**Search for the biaxial strain in the (001) plane that gives Al7InN8 (P4/mmm) the wanted minimum direct gap**

Using ABINIT with PBEsol, a series of runs for Al7InN8 (P4/mmm) was made to locate the biaxial strain in the (001) plane that gives a minimum direct gap of 3.344 eV to within 0.040 eV. Runs are restricted to 0, +1, +2 and +3 %.

Starting at 0 %, the calculation yields 3.578 eV. At the outermost setting the value already exceeded the target, which leaves settings on one side only. Of these, +1 % is run next, with a result of 3.323 eV. The search stops at +1 %, which gives 3.323 eV and so meets the target. Between the runs, interpolation gives about +0.92 % as the setting for exactly 3.344 eV.